The maximum zone-centre phonon frequency without LO shift of AlCuTe2 (I-42d) is to reach 312.2 cm⁻¹, within 0.8 cm⁻¹, by a suitable choice of biaxial strain in the (100) plane. Calculations with PBEsol in the unnamed code find it. Only the settings -3, -1.5, 0, +1.5 and +3 % can be used for runs.

The first run, at 0 %, gives 314.9 cm⁻¹. One run above the target fixes no direction, so a second is made at -1.5 %, giving 317.7 cm⁻¹. A linear estimate gives about +1.4 %. The nearest setting that can be run is +1.5 %. It gives 312.0 cm⁻¹. Close enough to 312.2 cm⁻¹, within the tolerance. Done.